My question here is which of 9 crystals that contain titanium reaches a mean nearest-neighbour distance of 1.9073 Å, with a tolerance of 0.0100 Å. I answered it by calculating candidates one after another with PET-OMAD-S in UPET 0.3.1.

To guide the search, I use the mean atomic mass, which is known for all candidates and given below.

```
candidate         mean atomic mass (u)
Hf2TiN3 (P2_1/m)                    74
TiAl2N3 (Pmmn)                      24
TiTaC2 (P4/mmm)                     63
TiSiGeC (P3m1)                      40
Hf3Ti4N7 (C2/m)                     59
Ti2TaMo3 (Cmmm)                     94
ZrTiO4 (Cm)                         34
Ti7NbN8 (C2/m)                      34
Ti3GeO8 (Pm)                        29
```

For crystals that contain titanium, previous results indicate that the mean nearest-neighbour distance is mostly larger when the mean atomic mass is higher. This tells me which candidate to take next.

I began with TiTaC2, for which the mean nearest-neighbour distance comes out as 2.1798 Å. As the value is too high, I went on to ZrTiO4, whose mean atomic mass of 34 u is lower. The calculation gives 1.9111 Å. The search is over: this is the crystal that meets the target of 1.9073 Å.